# Finding the pressure that gives ZnCu2SnO4 (P-3m1) a chosen lattice parameter a

Using VASP with LDA, we search for the pressure giving ZnCu2SnO4 (P-3m1) a lattice parameter a of 3.107 Å, within 0.005 Å. We can run at 0, 2, 4 and 8 GPa only.

At 4 GPa, the first result is 3.155 Å. It is known that pressure usually shortens the lattice parameters. As the current value is too high, the search moves to 8 GPa and obtains 3.107 Å. This lies within the tolerance of the target, so the search ends after two runs.